For FeNiP (Pm) I look for the biaxial strain in the (010) plane that brings the strain normal to the plane to 1.73 %, give or take 0.20 %, using PET-OMat-S in UPET 0.3.1. The settings available to me are -2, -1, +1 and +2 %, and no others.

At +2 % the first run gives -2.35 %. The value so far is too low. Since a crystal that is stretched in a plane usually gets thinner across it, I moved to -1 %, which gives 1.17 %. That moved the right way but not far enough, so I go further, to -2 %. It gives 2.06 %. Between -2 % and -1 % there is no further setting to try. Their results bracket 1.73 %, but neither falls within the tolerance. I note -2 % as the closest, with 2.06 %, and a linear estimate of about -1.6 % for where 1.73 % would be reached.